## Finding the biaxial strain in the (001) plane at which Si2GeN4 (P2_1/m) reaches the wanted effective hole mass

At what biaxial strain in the (001) plane does Si2GeN4 (P2_1/m) reach an effective hole mass of 1.190 mₑ, to within 0.010 mₑ? I run PBE+D3 calculations in SIESTA 5.4.2 to answer that. I relaxed the crystal structures beforehand with PBE, a different method from the one behind these values. I can run the calculations at -1.6, -0.8, 0, +0.8 and +1.6 % and at no other settings.

My first run is at 0 %. It gives 1.118 mₑ. Too low so far, and one point does not show which way to move. A second run at -0.8 % gives 1.162 mₑ. From the last two runs, a linear estimate gives about -1.31 %. The nearest available setting is -1.6 %, and there I get 1.229 mₑ. Although 1.190 mₑ falls between the results for the neighbouring settings -1.6 % and -0.8 %, neither of them comes within the tolerance, so the search ends without a match. Of the two, -0.8 % comes closest with 1.162 mₑ, and interpolating linearly between them puts the target near -1.13 %.